The strain along [0001] under uniaxial stress at which the density of CdSnSb2 (P3m1) attains 5.70 g/cm³, to within 0.01 g/cm³, is to be determined. For this purpose, calculations are carried out with PBEsol using VASP. The settings open to calculation are restricted to 0, +1, +2 and +3 %.

The search is begun at 0 %, where 5.73 g/cm³ is obtained. Because the current result is too high and stretching a crystal usually lowers its density, the search proceeds to +2 %. The value found there is 5.67 g/cm³.

A straight line through the last two runs reaches the target at about +1.0 %. The nearest available setting is +1 %, which gives 5.70 g/cm³. The deviation from the target of 5.70 g/cm³ is within the tolerance, so the search stops here, after three runs in all.